Calculations with PBE in GPAW 26.7.0 are used to find the pressure at which Al2GaInO6 (R3) has a band gap of 3.33 eV, within 0.01 eV. The calculations were performed on structures relaxed in advance with PBEsol. Only the settings 0, 2, 4 and 6 GPa are available for runs.

A first run is made at 0 GPa and gives 3.25 eV.

The first run was made at one end of the available settings, and its value was too low. Only settings on one side remain, so 2 GPa was run next. It gave 3.33 eV. This meets the target: at 2 GPa, a value of 3.33 eV is obtained.